Using PBEsol+D3 in GPAW, we search for the biaxial strain in the (0001) plane that gives SiC (P6_3mc) an effective hole mass of 0.527 mₑ, within 0.002 mₑ. The settings available for the runs were -3, -1.5, 0, +1.5 and +3 %, and no others.

At 0 %, the first calculation gives 0.623 mₑ.

The value is above the target. With only one run we cannot tell which direction helps, so we try -1.5 % as well, which gives 0.737 mₑ.

Drawing a straight line through the last two results, we expect the target at about +1.3 %. The nearest setting we can use is +1.5 %. It gives 0.526 mₑ.

Since the result now agrees with the target within the tolerance, no further runs are needed.